The question now is which of 11 crystals that contain phosphorus has a minimum direct gap of 1.728 eV, to within 0.090 eV. I calculate the minimum direct gap with DD-RSH-CAM in VASP, one candidate at a time. The geometries used here come from an earlier relaxation with r2SCAN, which is a different method. What I have to start with is the mean atomic mass of each candidate, listed below.

<table>
<tr><th>candidate</th><th>mean atomic mass (u)</th></tr>
<tr><td>AlGa3P4 (Amm2)</td><td>45.01</td></tr>
<tr><td>B4AsP3 (R3m)</td><td>26.39</td></tr>
<tr><td>MgPbAsP (I2_12_12_1)</td><td>84.35</td></tr>
<tr><td>CuAg2PS4 (I-4)</td><td>54.81</td></tr>
<tr><td>MgSiAsP (I2_12_12_1)</td><td>39.57</td></tr>
<tr><td>B5As4P (R3m)</td><td>38.47</td></tr>
<tr><td>Al2GaSbP2 (Imm2)</td><td>51.23</td></tr>
<tr><td>Al4AsP3 (R3m)</td><td>34.47</td></tr>
<tr><td>Ba3P2O8 (R-3m)</td><td>46.30</td></tr>
<tr><td>CuAu2PS4 (I-4)</td><td>77.09</td></tr>
<tr><td>LiZnP (half-Heusler)</td><td>34.43</td></tr>
</table>

Earlier results for crystals that contain phosphorus show that those with a higher mean atomic mass mostly have a smaller minimum direct gap. I use this to guide my choice.

My first choice is B4AsP3, with a result of 3.733 eV.

Since the value lies above the target, I choose a crystal with a higher mean atomic mass. This is AlGa3P4 (45.01 u), which gives 2.350 eV.

A straight line through the last two results puts the target at a mean atomic mass of about 53.38 u. Of the crystals left, CuAg2PS4 comes nearest, at 54.81 u, and it gives 2.941 eV.

Contrary to what the rule of thumb suggests, CuAg2PS4 is further from the target than before. The mean atomic mass alone does not settle the matter, so I go on. Since the value lies above the target, I choose a crystal with a higher mean atomic mass. This is CuAu2PS4 (77.09 u), which gives 1.705 eV.

That meets the target 1.728 eV within the tolerance, so the search ends with this crystal.